# Matching a required maximum zone-centre phonon frequency without LO shift among crystals that contain germanium

Calculations with PET-OMat-S in UPET, made for one candidate at a time, are to find which of 11 crystals that contain germanium has a maximum zone-centre phonon frequency without LO shift of 215.5 cm⁻¹, within 20.0 cm⁻¹. For each candidate the mean nearest-neighbour distance is already known from earlier work of this kind and appears in the table that follows.

```
candidate,structure,mean nearest-neighbour distance (Å)
Si3Ge2,R-3m,2.4035
Si4Ge5Pb2C,P3m1,2.3756
ZrSi7Ge3C5,Pm,2.0109
GeBi2Te2S2,I-4m2,2.8489
HfTa2Si4Ge2,C222,2.6054
SiGeS4,I-4,2.1652
Pt3RuSiGe3,Pm,2.4754
Pt2SiGe,Pmn2_1,2.4819
Si9Ge,I-4,2.3716
GePb5C4,Imm2,2.3755
Y2GeTe4,I-4m2,3.0466
```

The choice of candidates rests on earlier results for crystals that contain germanium: in these, a larger mean nearest-neighbour distance usually comes with a lower maximum zone-centre phonon frequency without LO shift. First, Si9Ge is calculated. Its maximum zone-centre phonon frequency without LO shift comes out as 498.8 cm⁻¹. Since the value is too high, GeBi2Te2S2 is chosen next for its larger mean nearest-neighbour distance of 2.8489 Å. It yields 223.6 cm⁻¹. This crystal is therefore the one sought, and the search ends.